At what biaxial strain in the (001) plane does the volume per atom of MnGeS2 (C2/m) reach 18.89 Å³, within 0.01 Å³? We answer this with MACE-MPA-0 calculations in MACE. Only -1.5, -1, -0.5 and 0 % can be used as settings for the runs.

The run at 0 % comes out at 18.97 Å³. Because stretching a crystal usually gives it more volume, a result that is too high calls for a move towards -1 %. That run gives 18.81 Å³. From the last two runs, a linear estimate gives roughly -0.50 %. The run at -0.5 %, the closest available, yields 18.89 Å³. Close enough to 18.89 Å³, so the search is complete.